# Matching a wanted mean nearest-neighbour distance across crystals that contain oxygen

Which of 12 crystals that contain oxygen reaches a mean nearest-neighbour distance of 2.011 Å, within 0.010 Å? To answer this, the mean nearest-neighbour distance is computed with PBEsol in Quantum ESPRESSO for one candidate at a time. Already known for every candidate, the mean atomic mass is given in the following table.

| candidate | mean atomic mass (u) |
|---|---|
| AlGaO3 (Imma) | 28.94 |
| Ba2FeWO6 (Fm-3m) | 61.03 |
| SrZr3O6 (R32) | 45.73 |
| Ba2MnFeO6 (P4/mmm) | 48.14 |
| BaHf2PbO6 (P4/mmm) | 79.75 |
| BNO2 (Pmm2) | 14.20 |
| NbInO4 (P-4m2) | 45.29 |
| MgCd2O3 (P3m1) | 49.52 |
| Sr2ScNbO6 (Amm2) | 40.91 |
| NbGaO4 (C2/m) | 37.77 |
| Sr2ZrHfO6 (Pmm2) | 54.09 |
| SbO2 (rutile) | 51.25 |

Earlier results for crystals that contain oxygen indicate that a higher mean atomic mass mostly goes with a larger mean nearest-neighbour distance, and the workflow uses this to choose among the candidates.

Beginning with BaHf2PbO6, the workflow obtains a mean nearest-neighbour distance of 2.233 Å.

With the last result too high, Ba2FeWO6 is chosen next for its lower mean atomic mass of 61.03 u. Its calculation gives 2.141 Å.

A linear estimate based on the last two results points to a mean atomic mass of about 34.58 u, so NbGaO4, whose mean atomic mass of 37.77 u is nearest among those left, is calculated next. It gives 1.884 Å.

A straight line through the last two results puts the target at a mean atomic mass of about 49.26 u. Of the remaining candidates, MgCd2O3 comes closest with 49.52 u, and it gives 2.080 Å.

From the last two points, a linear estimate suggests a mean atomic mass of roughly 45.38 u. The candidate nearest to this is NbInO4, with 45.29 u, and its result is 2.015 Å.

With this value the crystal meets the requirement, and no further candidates need to be calculated.